**The biaxial strain in the (001) plane at which Sr2TiNbO6 (P4/mmm) reaches the volume per atom I was after**

Using PBE in VASP, I looked for the biaxial strain in the (001) plane at which the volume per atom of Sr2TiNbO6 (P4/mmm) equals 12.30 Å³ to within 0.03 Å³. I could only run the calculations at -3, -2, -1 and 0 %, so the answer has to come from those settings.

I started at -2 % and got 12.50 Å³.

So far the value was too high. It is well established that stretching a crystal usually gives it more volume, so the next setting to try was -3 %, and it gave 12.32 Å³.

Since this is within the tolerance, there was no need for another run.